Which of 9 crystals of two elements has a Sommerfeld coefficient of 2.85 mJ/(K²·mol of atoms), within 0.08 mJ/(K²·mol of atoms)? I calculate the Sommerfeld coefficient candidate by candidate with PBEsol+DMFT in w2dynamics 1.1.5 on the bands of Quantum ESPRESSO 7.5. The crystal structures were relaxed beforehand with r2SCAN. DMFT describes the paramagnet at 600 K.

The table below lists the quasiparticle mass enhancement of each candidate, taken from earlier calculations.

| candidate | mass enhancement |
|---|---|
| TaRu3 (Cu3Au type) | 1.2 |
| NbNi3 (I4/mmm) | 1.3 |
| W2Mo3 (I4/mmm) | 1.1 |
| Pd2Mo (Immm) | 1.2 |
| Ti2Cu3 (I4/mmm) | 1.4 |
| MoC (rock salt) | 1.1 |
| VS2 (rutile) | 1.4 |
| AlMo3 (Pm-3n) | 1.1 |
| CoSi2 (fluorite) | 1.1 |

Guide for the search: among crystals of two elements, earlier results show that a larger quasiparticle mass enhancement mostly comes with a larger Sommerfeld coefficient.

1. My first calculation is for W2Mo3. It gives 1.26 mJ/(K²·mol of atoms).
2. Since the result falls short of the target, I choose TaRu3, with a larger quasiparticle mass enhancement of 1.2. It yields 2.90 mJ/(K²·mol of atoms).

That matches the target of 2.85 mJ/(K²·mol of atoms) within the tolerance, and I stop after two runs.